The aim is to find which of 10 films with (001) faces has an ionisation energy of 2.90 eV, within 0.20 eV. The ionisation energy is calculated with HSE06 in the unnamed plane-wave code, one candidate at a time.

The table below lists the mean nearest-neighbour distance of each candidate, taken from earlier calculations.

| candidate | crystal structure | film | mean nearest-neighbour distance (Å) |
|---|---|---|---|
| Nb2Cu3O8(001) | P-1 | 11.5 Å | 1.8743 |
| TaGaO4(001) | P2/c | 7.4 Å | 1.8914 |
| CuWO4(001) | P2/c | 10.0 Å | 1.8202 |
| BaTiS4(001) | C2/c | 13.9 Å | 2.3105 |
| Mg4VO5(001) | I4/m | 4.2 Å | 2.0826 |
| Li2O(001) | Pnma | 8.7 Å | 1.8772 |
| BaMoO4(001) | I4_1/a | 12.6 Å | 1.9215 |
| ZnGeO3(001) | Pnma | 7.5 Å | 1.8904 |
| AlSiP3(001) | Pnma | 6.1 Å | 2.2627 |
| Sr2NF(001) | Fd-3m | 13.2 Å | 2.5578 |

Among films with (001) faces, a larger mean nearest-neighbour distance has mostly gone with a lower ionisation energy in earlier results, and the search makes use of this.

The first candidate is BaMoO4(001), whose ionisation energy comes out as 7.98 eV.

Because the last result is too high, the search moves to a crystal with a larger mean nearest-neighbour distance, namely Sr2NF(001) (2.5578 Å). The result is 2.94 eV.

This is close enough to the target of 2.90 eV, and the search among the crystals ends here.